I wanted to find the biaxial strain in the (0001) plane at which the density of MoTeSe (P-6m2) reaches 7.50 g/cm³, within 0.01 g/cm³, using PBE+D3(BJ) calculations in VASP 6.6.1. Only the settings 0, +0.5, +1 and +1.5 % are open to me for calculations.

I began with a run at 0 %, which gave 7.67 g/cm³.

At this point the result is too high. I know that stretching a crystal usually lowers its density, so the next setting to try is +0.5 %. It gave 7.61 g/cm³.

From a straight line through the last two runs I expected the target near +1.42 %. The run at +1.5 %, the nearest setting, gave 7.50 g/cm³.

The result lies within the tolerance of the target, so no further runs are needed.